Using PBEsol in VASP 6.6.1, we calculate the formation energy of 11 crystals that contain tungsten one at a time until one reaches -0.765 eV/atom, within 0.070 eV/atom.

The next table collects the mean nearest-neighbour distance for each candidate, as found in earlier calculations.

| candidate | structure | mean nearest-neighbour distance (Å) |
|---|---|---|
| TaW3C2 | P6_3/mmc | 2.255 |
| W2Mo2Si7Ge | Pm | 2.590 |
| CrWSe6 | P4/mmm | 2.393 |
| ZrAl6W | C2/m | 2.699 |
| HfTa2W3C6 | Pm | 2.172 |
| TiWSi2 | Pmc2_1 | 2.484 |
| Ti2NbWO8 | C222 | 1.960 |
| TiWCN | Cm | 2.103 |
| RuWGe2 | Heusler | 2.648 |
| HfW2MoN4 | P-3m1 | 2.184 |
| Zr5WN6 | C2/m | 2.233 |

The choice follows a trend seen in earlier results for crystals that contain tungsten. Those with a larger mean nearest-neighbour distance mostly have a higher formation energy.

1. For HfTa2W3C6, our first candidate, the formation energy is -0.327 eV/atom.
2. We need a lower value, so we choose TiWCN, with a smaller mean nearest-neighbour distance of 2.103 Å. Its result is -0.791 eV/atom.

So this is the crystal we want. The search takes two runs in total.